Our aim was to identify, among 8 elemental crystals, a crystal with a Drude plasma energy of 4.094 eV to within 0.200 eV. Each candidate's Drude plasma energy was calculated in turn with PBE in ABINIT.

The table below lists the Fermi velocity of the candidates, taken from calculations carried out earlier.

\begin{tabular}{lr}
\hline
candidate & mean Fermi velocity (×10⁵ m/s) \\
\hline
W (bcc) & 8.014 \\
K (fcc) & 8.009 \\
Re (fcc) & 7.226 \\
Nb (bcc) & 5.496 \\
Ir (fcc) & 7.574 \\
Ag (fcc) & 13.941 \\
Li (fcc) & 7.936 \\
K (bcc) & 8.368 \\
\hline
\end{tabular}

For elemental crystals, previous results indicate that the Drude plasma energy tends to be lower where the Fermi velocity is higher, and the choice of the next candidate followed this trend.

The first candidate was Li, whose Drude plasma energy came out as 6.640 eV. With the value above the target, we moved to K (bcc), whose Fermi velocity of 8.368 ×10⁵ m/s is higher, and found 4.177 eV. The search therefore stopped with this crystal as the one being looked for.